The target is a volume per atom of 15.164 Å³ for TiTaRe2 (Pmmm), with a tolerance of 0.020 Å³. The setting to be varied is the biaxial strain in the (010) plane. All runs use PET-OMAD-S in UPET 0.3.1. The choice of setting is limited. A run can be made at -1, 0, +1 and +2 % only.

We begin at +2 %. The result is 15.634 Å³. The current value is too high. We recall that stretching a crystal usually gives it more volume. This points to 0 % as the next setting, and the calculation gives 15.323 Å³. A straight line through the last two runs reaches the target at about −1.0 %. The nearest available setting is −1 %. It gives 15.171 Å³. The target is reached at −1 %, with 15.171 Å³. In total, three runs were needed.